The task is to find which of 12 crystals of three elements has an effective electron mass of 0.161 mₑ, within 0.010 mₑ. The effective electron mass is calculated for one candidate at a time, with LDA in CP2K 2026.2. Before these calculations, all structures were relaxed with PBE.

For each candidate, the minimum direct gap is already known from previous calculations. The table collects these values.

| candidate | minimum direct gap (eV) |
|---|---|
| MgZn4O5 (R3m) | 0.8 |
| Tl3ICl2 (P-6m2) | 1.9 |
| Al7GaN8 (P3m1) | 3.4 |
| Ga3InP4 (R3m) | 0.6 |
| Si3Ge3N8 (R3) | 3.0 |
| GaIn3O6 (Cm) | 0.9 |
| Al2AsP (R3m) | 2.0 |
| Si3SnO8 (C2/m) | 2.8 |
| YIn2N3 (P-3m1) | 0.7 |
| Al3In2N5 (R-3m) | 2.1 |
| Zr3Si5C8 (P3m1) | 0.8 |
| MgCd4Te5 (Imm2) | 0.7 |

For crystals of three elements, earlier results link minimum direct gap and effective electron mass. A higher value of one mostly comes with a higher value of the other. The choice of candidates follows this.

Candidate 1 is Al2AsP, with an effective electron mass of 0.342 mₑ. The target is lower than this. A smaller minimum direct gap is needed. GaIn3O6, with 0.9 eV, yields 0.154 mₑ. The tolerance is met. The search ends after two runs.